## Matching a wanted formation energy with one of the crystals that contain silicon

The task: among 10 crystals that contain silicon, find one with a formation energy of −1.17 eV/atom, within 0.05 eV/atom. Each candidate takes a PBEsol calculation in VASP, run one after another.

Earlier calculations give the volume per atom of each candidate:

```
candidate            volume per atom (Å³)
NiSiBi2O6 (R3)                     11.074
NbPtSiP (P4/nmm)                   14.961
Ti3Si3N8 (R3)                      11.036
CoNiSi2Ge2 (P4/mmm)                13.706
ZrHfSiGeS2 (P-4m2)                 16.689
Co5Ni2SiGe3 (P-6m2)                11.595
TiTa2VSi4 (Pmm2)                   14.679
InSi (I-4m2)                       20.628
NiPdSi (P3m1)                      12.596
SnSiO4 (I-4m2)                     11.212
```

Among crystals that contain silicon, a larger volume per atom mostly goes with a higher formation energy, according to earlier results. This helps us choose.

Starting with Co5Ni2SiGe3, we get a formation energy of −0.28 eV/atom.

That is too high, so the next crystal should have a smaller volume per atom: Ti3Si3N8, with 11.036 Å³. It gives −1.19 eV/atom.

That matches −1.17 eV/atom closely enough, and we have found our crystal.